# Search over strain along [010] under uniaxial stress for a target density of TiGe2 (Fddd)

The aim is to find the strain along [010] under uniaxial stress at which TiGe2 (Fddd) has a density of 6.745 g/cm³ to within 0.020 g/cm³. Each run is a PET-MAD-S 1.6 calculation in UPET. Only -3, -1.5, 0, +1.5 and +3 % can be used as settings for the runs.

Starting from -3 % gives 6.884 g/cm³. The current value is too high. It is known that stretching a crystal usually lowers its density. Accordingly, -1.5 % comes next and yields 6.798 g/cm³. By a linear estimate, the target lies at about -0.6 %. The next run uses 0 %, the nearest available, and gives 6.710 g/cm³. Between the neighbouring settings -1.5 % and 0 %, the result crosses 6.745 g/cm³, but neither setting lands within the tolerance. The nearest result is 6.710 g/cm³, at 0 %. Interpolating linearly between the two gives about -0.6 % for the target.